For AlHgO2 (R-3m), the pressure is varied until the density equals 9.565 g/cm³ within 0.030 g/cm³. All runs use PBEsol in VASP. Only the settings 0, 2, 4 and 8 GPa can be used for runs.

First, 0 GPa is tried, giving 9.311 g/cm³. The value so far is too low. Since pressure raises the density, 2 GPa was run next. It gave 9.449 g/cm³. The last two runs, joined by a straight line, point to about 3.7 GPa. At 4 GPa, the nearest available, 9.577 g/cm³ is obtained. This is close enough to the target. The search was completed in three runs.